The aim was to find the biaxial strain in the (0001) plane for which the strain normal to the plane of ZrTiN2 (R-3m) equals −0.584 % within 0.100 %. All runs used PBEsol in VASP. Calculations are available only at the following settings: -1.6, -0.8, +0.8 and +1.6 %.

We began at −1.6 %, which yields 1.396 %. It is known that a crystal that is stretched in a plane usually gets thinner across it. As the value so far was too high, the search moved to −0.8 %, where the result was 0.690 %. A linear estimate from the last two results places the target near +0.64 %. At the closest available setting, +0.8 %, we obtain −0.647 %. The search concludes at +0.8 %, whose value of −0.647 % meets the target.